For a set of 15 films with (100) faces, a candidate with a net spin moment per atom of 0.84 μB, within 0.04 μB, was sought. The calculations were performed with VASP and PBE, one candidate at a time. The mean nearest-neighbour distance of each candidate, as known from earlier calculations, is listed in the following table.

| candidate | crystal structure | film | mean nearest-neighbour distance (Å) |
|---|---|---|---|
| Al2CoNi(100) | I4/mmm | 8.1 Å | 2.44 |
| IrSnO4(100) | Cmmm | 6.6 Å | 1.98 |
| Ni3Cu(100) | I4/mmm | 5.3 Å | 2.47 |
| KMnP(100) | P4/nmm | 5.7 Å | 2.58 |
| BaFe2P2O8(100) | P-1 | 12.1 Å | 1.72 |
| MnCo2B3(100) | – | 8 Å, Mn at the surface | 1.93 |
| Ni5Pt(100) | Cmmm | 7.2 Å | 2.45 |
| TaVO4(100) | Cmmm | 13.2 Å | 1.93 |
| TiRuO4(100) | Cmmm | 6.5 Å | 1.89 |
| SmPtSi3(100) | I4mm | 4.3 Å | 2.58 |
| NaMnP(100) | P4/nmm | 5.6 Å | 2.51 |
| YCrO3(100) | Pnma | 11.2 Å | 2.01 |
| LiNiO2(100) | C2/m | 7.2 Å | 1.86 |
| FeNi4(100) | C2/m | 7.2 Å | 2.44 |
| TiVO4(100) | P-42_1m | 9.2 Å | 1.83 |

Among films with (100) faces, a larger mean nearest-neighbour distance has been found in earlier results to go mostly with a larger net spin moment per atom, and the selection was guided accordingly.

For Ni5Pt(100), the first candidate, the net spin moment per atom was calculated as 0.64 μB. The value being below the target, the next candidate was KMnP(100), which has a larger mean nearest-neighbour distance (2.58 Å). It gave 0.85 μB. This crystal is therefore the one that was sought, and the search was ended.